## How the biaxial strain in the (0001) plane sets the mean nearest-neighbour distance of AlBN2 (P3m1)

We set out to find which biaxial strain in the (0001) plane gives AlBN2 (P3m1) a mean nearest-neighbour distance of 1.638 Å, within 0.002 Å, by calculating with PET-MAD-S 1.6 in UPET. Only certain settings are open to the calculations here, namely -4.5, -3, -1.5 and 0 %.

The opening run is made at 0 % and returns 1.656 Å. Because stretching a crystal usually moves its atoms apart, a value that is too high points towards -1.5 %. Running that setting yields 1.648 Å. On a straight line through the last two points, the target falls at about -3.4 %. The closest setting we can use is -3 %, and it yields 1.641 Å. We are heading the right way but have not gone far enough, so -4.5 % comes next. It gives 1.633 Å. No available setting hits the target. The neighbouring settings -4.5 % and -3 % bracket 1.638 Å, yet both miss it by more than the tolerance allows. The nearest result comes from -3 %, with 1.641 Å. Interpolating linearly between them puts the target at roughly -3.6 %.

The full sequence of calculations, as described above, is set out in the table below.

```
strain (%)  mean nearest-neighbour distance (Å)
0                                         1.656
-1.5                                      1.648
-3                                        1.641
-4.5                                      1.633
```